Calculations with G0W0@PBE in ABINIT were used to determine the strain along [001] under uniaxial stress at which RbF (rock salt) attains a minimum direct gap of 9.192 eV, within 0.001 eV. All calculations were performed on structures relaxed beforehand with PBEsol. Only the settings -1, 0, +1 and +2 % are accessible in the present set of runs.

The first run, at 0 %, gives 9.190 eV.

The value falls short of the target, and with a single run the direction is unknown. At -1 %, a second calculation gives 9.193 eV. Since this result is within the tolerance, no further runs were needed. In total, the search took two runs.